At which biaxial strain in the (001) plane does the density of Nb2W2Mo (I4/mmm) reach 13.21 g/cm³, within 0.04 g/cm³? I ran LDA calculations in VASP to find out. The settings we could run are 0, +1.5, +3 and +4.5 %. Nothing in between was computed.

The first calculation, at 0 %, gives 13.48 g/cm³. The value so far is too high. Since stretching a crystal usually lowers its density, the next run goes to +1.5 %, which gives 13.23 g/cm³. Good enough. The search ends here, after two runs in total.